At which pressure does the mean nearest-neighbour distance of Ga4TeSe3 (P3m1) reach 2.466 Å, within 0.002 Å? Calculations with PET-OMat-S+D3(BJ) in UPET 0.3.1 can answer this. Runs were possible at a fixed set of settings only. These were 0, 1, 2, 3 and 4 GPa.

A first calculation at 0 GPa gives 2.491 Å. It is known that pressure usually brings the atoms closer together. With the value too high, the search turns to 2 GPa. The result there is 2.467 Å. This is close enough to the target of 2.466 Å. The search stops after two runs.